The aim is to find which of 12 films that contain platinum has a work function of 4.0 eV, to within 0.1 eV. The work function is calculated for one candidate at a time with PBE in the unnamed code. Earlier calculations give the following mean nearest-neighbour distance for the candidates:

```
candidate,crystal structure,film,mean nearest-neighbour distance (Å)
Al2GaPtRu2(100),Cmmm,8.5 Å,2.5877
VNiPt(010),Imm2,11.0 Å,2.5389
NiPtSiGe(010),Pmc2_1,17.9 Å,2.3761
AuPtSn4Pb4(010),–,"12 Å, Pb at the surface",2.8461
Hf2CuPt(110),–,"9 Å, Cu at the surface",2.7361
PtTeSe(11-20),P3m1,7.8 Å,2.5357
Al5Cu5Ag3Pt2(100),–,"8 Å, Pt at the surface",2.5547
LaInPt(10-10),P-62m,20.2 Å,2.9357
TiPtSi(010),Pnma,5.7 Å,2.4627
PdPtSi(10-10),P-62m,16.8 Å,2.4379
Ga3InPt2(001),–,"8 Å, In at the surface",2.6183
Ni3Pt(111),Cu3Au type,6.3 Å,2.5398
```

For films that contain platinum, previous results suggest that the work function is mostly smaller when the mean nearest-neighbour distance is larger, and the candidates are chosen with this in mind. First, Ni3Pt(111) is calculated: 5.2 eV. Too high, so AuPtSn4Pb4(010) is chosen next for its larger mean nearest-neighbour distance of 2.8461 Å. Its result is 3.6 eV. A straight line through the last two results puts the target at a mean nearest-neighbour distance of about 2.7695 Å. Of the candidates left, Hf2CuPt(110) comes nearest (2.7361 Å), and it gives 4.0 eV. This is the crystal that matches 4.0 eV, so the search finishes here.